Using VASP with PBEsol, we search for the strain along [1-100] under uniaxial stress at which the minimum direct gap of ZnCdSi2O6 (R3) equals 2.995 eV within 0.007 eV. The set of available settings is limited to 0, +1, +2 and +3 %.

We start at 0 %, which gives 3.137 eV.

At the extreme setting the value is too high. With no setting further out to try, the search has to continue on the opposite side, and +1 % is the next candidate. Its result is 3.099 eV.

From a straight line through the two most recent points, the target lies near +3.7 %. At +3 %, the nearest available setting, the result is 2.998 eV.

This is within the tolerance, so the search stops here.